Using MACE with MACE-MPA-0, we calculate the maximum zone-centre phonon frequency without LO shift of 8 crystals of four elements, one at a time, until one reaches 158.53 cm⁻¹ within 20.00 cm⁻¹. For each candidate, the mean nearest-neighbour distance is already known from earlier calculations:

| candidate | structure | mean nearest-neighbour distance (Å) |
|---|---|---|
| TaPb2BiO6 | I4/m | 2.17 |
| ZrHfWN3 | P3m1 | 2.22 |
| TiNi2MoSi4 | P2/m | 2.39 |
| Zr2HfSiO8 | I-42m | 1.91 |
| TiMnAsP | P3m1 | 2.45 |
| Cs2InAgBr6 | Fm-3m | 3.00 |
| TiNbAlC | P-6m2 | 2.32 |
| Y2GeSnO7 | Cm | 1.92 |

Among crystals of four elements, a larger mean nearest-neighbour distance has mostly gone with a lower maximum zone-centre phonon frequency without LO shift in earlier results. We use this to pick candidates. Starting with Zr2HfSiO8, we obtain a maximum zone-centre phonon frequency without LO shift of 765.05 cm⁻¹. The value is above the target. The next candidate should have a larger mean nearest-neighbour distance. Cs2InAgBr6 has 3.00 Å, and it gives 160.44 cm⁻¹. The search ends here, since this crystal is the one that matches 158.53 cm⁻¹.